# The minimum direct gap of crystals of space group Cm and a search for a set value

Among 12 crystals of space group Cm, we look for one with a minimum direct gap of 1.516 eV, to within 0.080 eV. Candidates are calculated one after another with r2SCAN in VASP.

From earlier calculations, the candidates have the following mean nearest-neighbour distances:

| candidate | mean nearest-neighbour distance (Å) |
|---|---|
| Sc2Sn2Se5 | 2.72 |
| SiSn | 2.49 |
| CrW3O12 | 1.76 |
| AlGaIn2S5O | 2.27 |
| AlGaIn2Sb2As2 | 2.56 |
| BaSrAs2O6 | 1.93 |
| CaZrO3 | 2.09 |
| YSc4Al2N7 | 2.09 |
| In6AsP5 | 2.56 |
| Al5GaAs5P | 2.43 |
| Zn2Hg3Se2S3 | 2.43 |
| GaIn5As3P3 | 2.52 |

Earlier results for crystals of space group Cm show that those with a larger mean nearest-neighbour distance mostly have a smaller minimum direct gap. This guides the choice of the next candidate.

1. The first candidate is AlGaIn2S5O, with a minimum direct gap of 1.171 eV.
2. This is too low, so the next candidate has a smaller mean nearest-neighbour distance: YSc4Al2N7, at 2.09 Å. It gives 1.561 eV.

The match is within the tolerance, so the search over crystals is complete.